At which biaxial strain in its plane does GeSe (single layer) attain an ionisation energy of 4.972 eV, within 0.040 eV? PBE calculations in VASP address this. Runs are available at 0, +1.5, +3 and +6 % and at no intermediate values.

At 0 %, the initial calculation yields 4.546 eV. An initial calculation at the limit of the range gave a value below the target. Only settings in one direction are therefore left, and +3 % follows with 4.951 eV. Since this matches the target of 4.972 eV within the tolerance, no further runs are needed.